Protocol: setting the in-plane stress of Mn3Fe13 (P4/mmm) through the biaxial strain in the (001) plane

We look for the biaxial strain in the (001) plane that brings the in-plane stress of Mn3Fe13 (P4/mmm) to -2.993 GPa within 0.400 GPa, calculating with PBEsol in VASP 6.6.1. Within this protocol, a run can be made at each of -1.5, -0.75, +0.75 and +1.5 %, and at no setting outside this list.

Run 1 is made at -1.5 %. It gives -4.258 GPa.

The value so far is too low. Since more stretching needs more tensile stress, the next run moves to -0.75 %, which gives -2.238 GPa.

The search ends without a match. Between -1.5 % and -0.75 % there is no further setting, and the target of -2.993 GPa lies between their results. Neither is close enough. The nearer result belongs to -0.75 %, namely -2.238 GPa. Interpolating linearly, the target would be reached at about -1.03 %.